The question is which of 9 films with (10-10) faces has a surface energy within 0.09 J/m² of 0.84 J/m². Calculations with PET-OMat-S in UPET 0.3.1 are made for one candidate after another.

Earlier calculations provide the mean nearest-neighbour distance of the candidates. The following table summarises them.

| candidate | crystal structure | film | mean nearest-neighbour distance (Å) |
|---|---|---|---|
| RbC8(10-10) | P6/mmm | 4.3 Å | 1.48 |
| TiAl3Ni2(10-10) | P-3m1 | 4.8 Å | 2.43 |
| Li3Bi(10-10) | P6_3/mmc | 8.3 Å | 2.67 |
| TiPdGe(10-10) | P-62m | 9.6 Å | 2.56 |
| Cr2AlC(10-10) | P6_3/mmc | 12.3 Å | 2.12 |
| ZrRuAs(10-10) | P-62m | 22.7 Å | 2.61 |
| BaTaS3(10-10) | P6_3/mmc | 12.0 Å | 2.64 |
| Zr3CN2(10-10) | P-3m1 | 8.5 Å | 2.16 |
| InAs(10-10) | wurtzite | 3.7 Å | 2.64 |

Among films with (10-10) faces, a larger mean nearest-neighbour distance mostly goes with a lower surface energy, as earlier results show. The search uses this to choose the next candidate.

The first candidate, TiAl3Ni2(10-10), gives 1.43 J/m². Since the result lies above the target, a crystal with a larger mean nearest-neighbour distance is taken next: Li3Bi(10-10), at 2.67 Å, which gives 0.82 J/m². This crystal is therefore the one that was sought.